A target electron affinity among films with (11-20) faces

We look for a crystal among 16 films with (11-20) faces whose electron affinity is 2.05 eV, to within 0.10 eV. Each candidate is calculated in turn, using PBEsol in Quantum ESPRESSO. Earlier calculations give the band gap for every candidate. The following table lists them.

\begin{tabular}{lrrr}
\hline
candidate & crystal structure & film & band gap (eV) \\
\hline
KNaI2(11-20) & R-3m & 7.1 Å & 3.222 \\
ZnHgSeS(11-20) & P3m1 & 6.1 Å & 1.520 \\
Hf2AgN3(11-20) & R-3m & 6.5 Å & 1.693 \\
LiInO2(11-20) & R-3m & 9.5 Å & 1.585 \\
MgO2(11-20) & R-3m & 7.9 Å & 2.232 \\
BeO(11-20) & wurtzite & 6.7 Å & 5.838 \\
CdHgTeSe(11-20) & P3m1 & 4.5 Å & 1.743 \\
LiGaO2(11-20) & R-3m & 7.3 Å & 2.470 \\
SrClF(11-20) & P6\_3/mmc & 6.2 Å & 4.782 \\
Na5BrCl4(11-20) & R-3m & 8.0 Å & 4.062 \\
GeSnTeS(11-20) & R3m & 6.2 Å & 0.339 \\
KHgSb(11-20) & P6\_3/mmc & 4.8 Å & 0.947 \\
CdSiAs2(11-20) & R3m & 8.2 Å & 0.317 \\
Ga2InAs2P(11-20) & P3m1 & 6.1 Å & 0.356 \\
BaTaSbO6(11-20) & P312 & 5.4 Å & 2.578 \\
GaInSbN(11-20) & P3m1 & 3.9 Å & 1.375 \\
\hline
\end{tabular}

Among films with (11-20) faces, a larger band gap mostly goes with a smaller electron affinity. The search uses this rule to choose the next candidate.

Candidate one is GaInSbN(11-20). Its calculated electron affinity is 3.60 eV.

This is too high. A crystal with a larger band gap is next: KNaI2(11-20), with 3.222 eV. It gives 2.06 eV.

This matches the target of 2.05 eV within the tolerance. It is the crystal that was sought.